**The effective electron mass as a selection criterion for crystals that contain aluminium**

This experiment searches 11 crystals that contain aluminium for an effective electron mass of 0.600 mₑ, allowing 0.040 mₑ either way. Each candidate is calculated separately with LDA, using CP2K.

The band gap of each candidate is known from earlier calculations and is listed in the table below.

| candidate | structure | band gap (eV) |
|---|---|---|
| Al2Ag2SeS3 | C2 | 1.59 |
| ScAlO3 | I4/mcm | 2.71 |
| Al3BiO6 | R3 | 2.50 |
| ScAl5N6 | P31m | 3.84 |
| LaAl2BiO6 | R32 | 2.47 |
| Al5Sb4As | R3m | 0.54 |
| AlGaIn3As3P2 | Cm | 0.36 |
| MgAlGa3CdS8 | R3m | 1.39 |
| AlGa2As2P | P3m1 | 1.05 |
| AlInTeSe | P3m1 | 0.36 |
| AlGaCu2O4 | P-3m1 | 1.39 |

In earlier results for crystals that contain aluminium, those with a larger band gap mostly also had a larger effective electron mass. This trend is used to decide which candidate to try next. Starting with ScAl5N6, the calculated effective electron mass is 0.959 mₑ. The value is too high, so the search turns to a smaller band gap: ScAlO3, at 2.71 eV, gives 1.135 mₑ. ScAlO3 takes the value further from the target, not closer, which shows that the band gap is only part of the picture. The search carries on. Because the last result exceeds the target, AlGa2As2P is taken next for its smaller band gap of 1.05 eV. Its result is 0.068 mₑ. A linear estimate from the last two results places the target near a band gap of 1.88 eV. The closest remaining candidate is Al2Ag2SeS3, with 1.59 eV, which yields 0.181 mₑ. The value is too low. We move to a larger band gap and take Al3BiO6 (2.50 eV), which gives 0.577 mₑ. With this the search is complete. This crystal meets the target of 0.600 mₑ within the tolerance.